At which biaxial strain in the (100) plane does the volume per atom of WO3 (P4/ncc) come to 13.5 Å³, within 0.1 Å³? We answer this with PBE runs in VASP 6.6.1. The setup allows runs at -3, -1.5, 0, +1.5 and +3 % and at no other settings.

The run at 0 % gives 14.2 Å³. So far the value is too high, and stretching a crystal usually gives it more volume. This points to −1.5 % as the next setting. It gives 13.8 Å³. A straight line through the last two runs reaches the target at about −2.6 %. The nearest available setting is −3 %, and it gives 13.5 Å³. This is within the tolerance, so the search stops here.